**Required biaxial strain in the (010) plane for a given density of W3Si5Ge (Cm)**

This memo records a search for the biaxial strain in the (010) plane at which W3Si5Ge (Cm) reaches a density of 10.873 g/cm³, give or take 0.030 g/cm³. All runs use PBEsol in VASP. The settings open to me are -3, -2, -1 and 0 %. Nothing in between can be run.

A first calculation at 0 % yields 10.347 g/cm³. Status: the value is too low. From physics, stretching a crystal usually lowers its density. I therefore ran −2 % next, which returned 10.696 g/cm³.

A straight line through the last two runs reaches the target at about −3.0 %. The nearest available setting is −3 %, which gives 10.877 g/cm³. That is close enough. The answer is −3 %, with 10.877 g/cm³, found in three runs.